Using r2SCAN in VASP 6.6.1, we look for the biaxial strain in the (001) plane that brings the band gap of AgHgAsS3 (Cc) to 1.477 eV, within 0.005 eV. We restrict the search to -4.5, -3, -1.5 and 0 %, since these are the only settings at which a run is possible.

We start with -4.5 % and obtain 1.576 eV.
Our first choice is the setting at one end of the range, and the result is too high. Only one side is left to search. We continue with -3 %, which gives 1.528 eV.
If we draw a straight line through the last two results, it hits the target near -1.4 %. At -1.5 %, the nearest setting, we obtain 1.496 eV.
A straight line through the last two runs reaches the target at about -0.6 %. The nearest available setting is 0 %, which gives 1.477 eV.
This result meets the target within the tolerance, and the search ends.